The question is which of 11 films with (010) faces has a surface energy of 2.47 J/m², within 0.06 J/m². I calculated the surface energy for one candidate at a time, with PBE in CP2K.

Each candidate's mean nearest-neighbour distance is known from earlier calculations, as follows:

```
candidate	crystal structure	film	mean nearest-neighbour distance (Å)
NbMo5(010)	Cmmm	8.9 Å	2.694
HfTiSi2(010)	P2_1/m	5.5 Å	2.499
TiIr2WO8(010)	Immm	9.7 Å	1.932
Ta2AsP(010)	Imm2	3.4 Å	2.462
GaInN2(010)	Pmc2_1	17.7 Å	2.018
NbWSi4(010)	P2_1/m	6.9 Å	2.579
PtGe2(010)	Pnnm	15.5 Å	2.523
Ti2NbN3(010)	Immm	6.5 Å	2.076
WP2(010)	Cmc2_1	11.1 Å	2.291
SiGeO4(010)	Cmmm	9.2 Å	1.817
RhSi(010)	P2_1/c	4.6 Å	2.387
```

The choice was guided by earlier results for films with (010) faces. In those, a larger mean nearest-neighbour distance mostly came with a higher surface energy.

I started with SiGeO4(010), which gives 1.04 J/m². Too low, so I picked NbWSi4(010), whose mean nearest-neighbour distance is larger at 2.579 Å. Its result is 2.17 J/m². The value is too low. Next came NbMo5(010), with a larger mean nearest-neighbour distance of 2.694 Å. That gives 2.71 J/m². The short answer is that the search found nothing. In total it took three runs. Based on what we computed and on the search rule, the mean nearest-neighbour distance we need lies between 2.579 Å and 2.694 Å. I went through the candidates we had not tried yet. None of them has a mean nearest-neighbour distance in that range. The best we got was 2.71 J/m², for NbMo5(010).